## Search among films with (311) faces for a specified surface energy

This entry records the search for a crystal, among 13 films with (311) faces, with a surface energy of 1.057 J/m², within 0.080 J/m². The surface energy is calculated with PET-OMat-S in UPET 0.3.1, one candidate at a time.

Earlier calculations provide the mean nearest-neighbour distance for every candidate, as given in the following table.

| candidate | crystal structure | film | mean nearest-neighbour distance (Å) |
|---|---|---|---|
| Ag(311) | fcc | 12.5 Å | 2.88 |
| Na2Te(311) | antifluorite | 8.7 Å | 2.95 |
| NiAs2(311) | fluorite | 8.8 Å | 2.43 |
| Co3Rh(311) | Cu3Au type | 4.3 Å | 2.37 |
| GaFe3(311) | Cu3Au type | 6.5 Å | 2.46 |
| Mg2Si(311) | antifluorite | 11.4 Å | 2.64 |
| Au(311) | fcc | 6.2 Å | 2.71 |
| CoSi2(311) | fluorite | 8.0 Å | 2.30 |
| Fe3Pt(311) | Cu3Au type | 4.4 Å | 2.50 |
| V(311) | bcc | 6.8 Å | 2.41 |
| Ni3Si(311) | Cu3Au type | 6.3 Å | 2.28 |
| Mg2Ge(311) | antifluorite | 13.4 Å | 2.68 |
| Co(311) | fcc | 13.8 Å | 2.44 |

In earlier results for films with (311) faces, those with a larger mean nearest-neighbour distance have, for the most part, a lower surface energy. The selection of candidates takes this into account.

The search begins with Au(311), for which the calculated surface energy is 0.793 J/m². With the value too low, Mg2Si(311) is chosen next for its smaller mean nearest-neighbour distance of 2.64 Å. The calculation returns 1.098 J/m². This crystal therefore meets the target of 1.057 J/m² within the tolerance and is the one sought.